Using MACE 0.3.16 at the MACE-MPA-0 level, we search for the biaxial strain in the (0001) plane at which ZnCd5S6 (R3) attains a volume per atom of 24.249 Å³, to within 0.050 Å³. No settings other than -3, -2, -1 and 0 % were included in the calculations.

An initial run at −1 % yields 24.841 Å³. The present value is too high. Because stretching a crystal usually gives it more volume, the appropriate next setting is −2 %, and this yields 24.532 Å³. From a linear estimate through the last two points, the target should lie at roughly −2.9 %. At −3 %, the closest available setting, we obtain 24.220 Å³. Agreement with 24.249 Å³ is thus achieved within the tolerance, concluding the search after three runs.